Which of 13 crystals that contain selenium has a minimum direct gap of 4.334 eV, within 0.100 eV? The minimum direct gap is calculated for one candidate at a time with PBEsol in VASP. The candidates and their known mean atomic masses appear in the table.

```
candidate    structure  mean atomic mass (u)
Mg6CdTe4Se3        R3m                 71.83
Zn4Se3S          P-4m2                 66.31
Ag3AsSe3           R3c                 90.78
Mg3Pb3Se2S4         Cm                 81.72
MgPb4SeS4           Cm                106.03
Ba4Te3Se         Pm-3m                126.39
Cs2CdSe2O6        R-3m                 57.47
Na2SeO3           P321                 28.82
NaAsSe2            R3m                 63.96
Mg2ZnCdSe4          Pm                 67.79
Mg3CdHgSe4S         Pm                 73.39
Zn4Te3Se           R3m                 90.41
Zn4Se3S          P-43m                 66.31
```

Among crystals that contain selenium, a higher mean atomic mass has in earlier results mostly gone together with a smaller minimum direct gap. The search draws on this tendency.

A first calculation for MgPb4SeS4 gives a minimum direct gap of 0.788 eV. The value lies below the target. A lower mean atomic mass is called for, and Na2SeO3, at 28.82 u, gives 4.280 eV. With this result the target is met within the tolerance. This crystal is the answer, and the search took two runs.